Finding the pressure that gives NbPb2BiO6 (Pmm2) a desired lattice parameter c

The question addressed here is at which pressure the lattice parameter c of NbPb2BiO6 (Pmm2) reaches 5.27 Å, within 0.02 Å, and it is answered by rev-vdW-DF2 calculations in VASP. Calculations are available only at 0, 2, 4 and 6 GPa, so the answer can be given only in terms of these settings.

Starting at 4 GPa, the first run returns 5.12 Å. The value obtained so far is too low, and since pressure usually shortens the lattice parameters, the next run was placed at 0 GPa, which gave 5.41 Å. A linear estimate based on the last two runs puts the target near 1.9 GPa. Since the closest setting available is 2 GPa, the run is made there, with a result of 5.26 Å. At 2 GPa, the calculation gives 5.26 Å, which is close enough to 5.27 Å, and the search therefore stops after three runs.